## Finding the biaxial strain in the (0001) plane that gives HfTi3CN3 (R3m) a chosen mean nearest-neighbour distance

Calculations with PET-OMat-S in UPET are used to find the biaxial strain in the (0001) plane at which the mean nearest-neighbour distance of HfTi3CN3 (R3m) comes to 2.19 Å, within 0.01 Å. Calculations can be run only at the settings -1, 0, +1 and +2 %, so the answer has to be taken from among these values.

At -1 %, the first run yields 2.15 Å.

Here the value is too low, and stretching a crystal usually moves its atoms apart. This points to 0 % as the next setting, which yields 2.16 Å.

The value moved toward the target without reaching it. Going further, to +1 %, gives 2.17 Å.

The result approached the target but fell short, so the search continues at +2 %, which gives 2.19 Å.

Since this falls within the tolerance, the search is complete after four runs.